At which biaxial strain in the (001) plane does the minimum direct gap of Y2Hf2O7 (Fd-3m) reach 2.87 eV, within 0.02 eV? You answer this with PBEsol calculations in VASP 6.6.1. Only the settings -3, -2, -1 and 0 % are available for runs.

The search begins at 0 %, which gives 3.16 eV.

The first value is too high, and the setting behind it already lies at the edge of the range. The remaining candidates all lie on one side, and -1 % comes next. It yields 3.07 eV.

A straight line through the last two runs reaches the target at about -3.2 %. The nearest available setting is -3 %, which gives 2.86 eV.

The value is within the tolerance, and the search ends after three runs.